A crystal with a wanted maximum zone-centre phonon frequency without LO shift among crystals that contain aluminium

The task is to find, among 14 crystals that contain aluminium, a crystal whose maximum zone-centre phonon frequency without LO shift is 293.5 cm⁻¹ within 20.0 cm⁻¹. Each candidate is computed in turn with PBE in the unnamed code.

Before starting, we collect the volume per atom of each candidate from earlier calculations in a table.

```
candidate      structure  volume per atom (Å³)
AlInO3            I4/mcm                10.270
AlGa2SbAs2            Pm                25.661
LuScAl2O6         P2_1/c                11.337
YAl2N3              Cmcm                11.028
LuAlO3              R-3c                10.182
TaAlCu2             P4mm                14.236
Al2SbAs2P             Cm                25.099
AlP                 R-3m                21.488
Ca4TaNbAl2O12     I4/mmm                11.831
NbAl2Ni           I4/mmm                14.664
InAlSb2              R3m                33.171
Al3Ga2InN6          P3m1                11.863
Al3GaS6               R3                17.832
ZnAl6SiN8             Pm                10.646
```

Among crystals that contain aluminium, earlier results show that the maximum zone-centre phonon frequency without LO shift is mostly lower where the volume per atom is larger. This rule guides the search.

1. Starting with NbAl2Ni, the calculation gives a maximum zone-centre phonon frequency without LO shift of 323.5 cm⁻¹.
2. Too high, then. Next is Al3GaS6, whose volume per atom of 17.832 Å³ is larger, and it yields 385.1 cm⁻¹.
3. Contrary to expectation, Al3GaS6 takes us further from the target, a sign that volume per atom is not all that counts. We continue searching. To bring the value down, AlP is calculated (volume per atom 21.488 Å³, larger): 452.2 cm⁻¹.
4. For AlP, the outcome runs against the tendency, so volume per atom does not account for everything. The search goes on. To bring the result down, the search picks a crystal with a larger volume per atom: AlGa2SbAs2 (25.661 Å³). It gives 343.9 cm⁻¹.
5. To bring the result down, the search picks a crystal with a larger volume per atom: InAlSb2 (33.171 Å³). It gives 297.5 cm⁻¹.

Here we have found the crystal in question, and no further run is needed.